The question is which of 14 crystals that contain niobium has a Debye temperature of 665 K, within 20 K. We calculate the Debye temperature for one candidate at a time, with PET-OMAD-S in UPET.

Earlier calculations already give the mean nearest-neighbour distance for every candidate. These values are collected in the following table.

```
candidate   structure  mean nearest-neighbour distance (Å)
TiNbWSi6           P2                                 2.53
Nb6AsP5          Imm2                                 2.52
Nb2VCN2          I4mm                                 2.09
NbMo2CN2         P3m1                                 2.16
Zr2TaNbN4      P2_1/m                                 2.20
Nb4C3N          Pm-3m                                 2.22
NbW2           I4/mmm                                 2.74
TaNbMo2          Cmmm                                 2.75
HfNbB4           Pmmm                                 2.01
Ba2YNbO6        Fm-3m                                 2.21
TaNbCN           P31m                                 2.23
NbPt2Si3       Pmc2_1                                 2.46
Nb2Mo          I4/mmm                                 2.75
TaNb3Bi2P2       Pmm2                                 2.64
```

Previous results for crystals that contain niobium suggest a rule we can use here: a larger mean nearest-neighbour distance mostly comes with a lower Debye temperature. We pick candidates accordingly.

For Ba2YNbO6, the first candidate, the Debye temperature is 477 K.

The result is below the target. We therefore choose a candidate with a smaller mean nearest-neighbour distance, namely HfNbB4 (2.01 Å), and obtain 725 K.

Joining the two latest results by a straight line, we expect the target near a mean nearest-neighbour distance of 2.06 Å. We take Nb2VCN2, whose mean nearest-neighbour distance of 2.09 Å is nearest, and obtain 687 K.

The last two results, on a straight line, point to a mean nearest-neighbour distance of roughly 2.14 Å. Among those left, NbMo2CN2 is closest (2.16 Å). Result: 668 K.

This value matches the target of 665 K, so the crystal is the one sought, and we stop here.